**A crystal with a target energy above the bulk among single layers that contain iodine**

The question is which of 10 single layers that contain iodine has an energy above the bulk of 0.217 J/m², within 0.010 J/m². I calculated the energy above the bulk one candidate at a time with PET-MAD-S 1.6+D3(BJ) in UPET 0.3.1.

Here is the mean nearest-neighbour distance for each candidate, taken from earlier calculations:

```
candidate    mean nearest-neighbour distance (Å)
BiIO                                      2.6846
Tl2Pt4Bi3I3                               2.7527
BiI3                                      3.0906
LaI3                                      3.1906
PbI2                                      3.2442
BiSbS2I2                                  2.7340
KYI2F2                                    2.6279
MgZnI4                                    2.8617
TiIN                                      2.2707
ZnAl2P2I2                                 2.3849
```

Earlier results for single layers that contain iodine suggest that the energy above the bulk is mostly lower when the mean nearest-neighbour distance is larger. That guided my choice. The first run, on BiSbS2I2, gives 0.471 J/m². This is too high, so a crystal with a larger mean nearest-neighbour distance is next: PbI2, with 3.2442 Å. It gives 0.178 J/m². The straight line through the last two points hits the target around a mean nearest-neighbour distance of 3.1763 Å. LaI3 is closest among the rest, with 3.1906 Å, and gives 0.166 J/m². That result for LaI3 goes against the trend, so the mean nearest-neighbour distance alone doesn't decide it. I continued from this point. To bring the value up, BiI3 is chosen for its smaller mean nearest-neighbour distance (3.0906 Å). Result: 0.184 J/m². Linearly, the last two results point to a mean nearest-neighbour distance of about 2.9073 Å. The nearest remaining crystal is MgZnI4 with 2.8617 Å. It comes out at 0.219 J/m². This is the one, and the search ends here.